At what thickness of a film with (11-20) faces does the mean nearest-neighbour distance of SbAs (R3m) reach 2.648 Å, within 0.004 Å? Calculations with r2SCAN in VASP answer this question. Only the settings 6.1, 10.1, 14.2 and 18.3 Å can be computed.

The first run, at 6.1 Å, gives 2.563 Å. With the first run at the edge of the range and its value too low, one side of the range is closed. The next run is at 10.1 Å. Its value is 2.616 Å. The value moved toward the target without reaching it. We therefore go on to 18.3 Å, which yields 2.647 Å. With this result the target is met within the tolerance. In total the search took three runs.